This section searches for the biaxial strain in the (001) plane that gives Si3GeO8 (C2) a volume per atom of 13.937 Å³, with a tolerance of 0.080 Å³. All runs use PET-OMAD-S, as implemented in UPET. The available settings are limited to -2.4, -1.2, 0, +1.2 and +2.4 %.

A first calculation at 0 % gives 14.691 Å³.
Given that stretching a crystal usually gives it more volume and that the present value is too high, the next run uses -1.2 %. Its result is 14.316 Å³.
From a linear estimate through the last two points, the target lies at about -2.4 %. The run at the nearest available setting, -2.4 %, gives 13.957 Å³.
The target is reached at -2.4 %, where the value is 13.957 Å³. In total, three runs were made.